Which biaxial strain in the (0001) plane sets the elastic constant C12 of MgGeN2 (R3m) to a given value

Calculations with PBEsol in Quantum ESPRESSO were used to find the biaxial strain in the (0001) plane at which the elastic constant C12 of MgGeN2 (R3m) is 82 GPa, within 2 GPa. The setting can only take the values -2.4, -1.2, 0, +1.2 and +2.4 %.

The initial calculation at 0 % gives 93 GPa. That is too high, and one run does not show which direction helps, so I ran +1.2 % as well: 83 GPa. This meets the target within the tolerance. Total: two runs.